Screening crystals that contain aluminium by density

This report follows a search among 15 crystals that contain aluminium. The target is a density of 2.980 g/cm³ within 0.100 g/cm³, and we calculate each candidate with PBE in VASP 6.6.1. The following table gives the known mean atomic mass for each candidate.

```
candidate,structure,mean atomic mass (u)
AlC,Pmma,19.50
Sc2AlN3,P4/mmm,26.49
Mg2AlCoC6N6,Fm-3m,18.16
Al4Ir,Im-3m,60.03
AlGa5Sb6,P-4m2,92.18
Al2Ga3Sb3,P-6m2,78.55
Al2GaP3,I-4m2,36.10
Al3Pt,Fm-3m,69.01
GaAl3As4,P1,56.29
Al5Cu3,I4/mmm,40.69
AlBiO4,P6/mmm,49.99
CsTaAlP3,P-6m2,72.29
AlGa2,CdI2 type,55.48
Al6W,P4mm,49.39
Al2Te,I4/mmm,60.52
```

For crystals that contain aluminium, earlier results show that the density mostly rises with the mean atomic mass, with a higher mean atomic mass giving a higher density. This steers the search.

First we calculate AlGa2 and obtain 5.028 g/cm³. The result is too high, so we move to a crystal with a lower mean atomic mass: Sc2AlN3, with 26.49 u. It gives 4.320 g/cm³. To bring the value down, we take Mg2AlCoC6N6, a crystal with a lower mean atomic mass of 18.16 u. The result is 1.876 g/cm³. By linear estimate from the last two results, the target lies near a mean atomic mass of 21.92 u. The closest remaining candidate, AlC at 19.50 u, gives 2.808 g/cm³. After four runs, the search stops here. The results point to a mean atomic mass between 19.50 u and 26.49 u for the wanted crystal, yet no untried candidate lies in that interval. The nearest value comes from AlC, with 2.808 g/cm³.